# Finding the share of In replaced by Al that gives InAs (zinc blende) a chosen Young's modulus

We want to find the share of In replaced by Al at which InAs (zinc blende) has a Young's modulus of 93 GPa, with a tolerance of 1 GPa. To do this, we run PET-OMAD-S calculations in UPET 0.3.1 at several settings. The calculations can only be run at the following settings: 0, 25, 50, 75 and 100 %.

We begin at 50 % and obtain 74 GPa. The result lies below the target, but from a single run the right direction is unknown. A run at 25 % gives 69 GPa.

The last step went the wrong way, so we try 75 %, on the other side. It gives 82 GPa. We are closer but not there yet. Continuing in the same direction to 100 %, we find 93 GPa. That is close enough to the target of 93 GPa, and no further runs were needed. In total the search took four runs.